Screening crystals that contain tin for a target effective hole mass

The task is to find, among 14 crystals that contain tin, a crystal with an effective hole mass of 0.88 mₑ to within 0.06 mₑ. Each candidate is calculated in turn with GLLB-SC in GPAW. Before these calculations, the structures had been relaxed with r2SCAN.

For each candidate, the minimum direct gap has already been calculated, and these values are collected in the following table.

| candidate | structure | minimum direct gap (eV) |
|---|---|---|
| MgSnSe3 | R-3 | 1.24 |
| Sn4Se3S5 | R3m | 1.52 |
| Si10GeSn | Cm | 1.22 |
| Ge2SnS3 | Cm | 0.73 |
| SnPbO3 | cubic perovskite | 4.64 |
| Ca2ZrSnS6 | P2_1/c | 1.72 |
| ZrSnSe2S2 | P-4 | 2.35 |
| Zn2SiSnO6 | R3 | 4.22 |
| Si3Ge5Sn2 | Imm2 | 0.64 |
| ZrSnSe4 | I-4 | 2.17 |
| Sr2SnO4 | I4/mmm | 5.84 |
| CaSnN2 | R-3m | 2.08 |
| Si4Ge5Sn | I-4 | 1.59 |
| HfSnO4 | P4/mmm | 2.90 |

The choice of candidates was guided by earlier results for crystals that contain tin, in which a larger minimum direct gap mostly came with a larger effective hole mass. We begin with Sn4Se3S5, which gives 0.76 mₑ. With the result too low, the search moves to Ca2ZrSnS6, whose minimum direct gap of 1.72 eV is larger, and obtains 0.69 mₑ. The result for Ca2ZrSnS6 runs against the rule of thumb and away from the target, indicating that the minimum direct gap does not fully determine it. The search proceeds. Since the result lies below the target, we turn to a crystal with a larger minimum direct gap, namely ZrSnSe4 (2.17 eV), which yields 0.93 mₑ. The search thus ends with this crystal as the one that was sought.